The question here is which biaxial strain in the (0001) plane gives TiSiC2 (P3m1) a mean nearest-neighbour distance of 1.934 Å, within 0.001 Å, and we settled it with PBEsol calculations in VASP 6.6.1. The available runs are restricted to -1, 0, +1 and +2 %, and intermediate settings were not computed.

We started at +2 %, which gives 1.945 Å. It is known that stretching a crystal usually moves its atoms apart. As the value so far is too high, the search turned to 0 %, where the result was 1.935 Å. This is within the tolerance, which ends the search after two runs.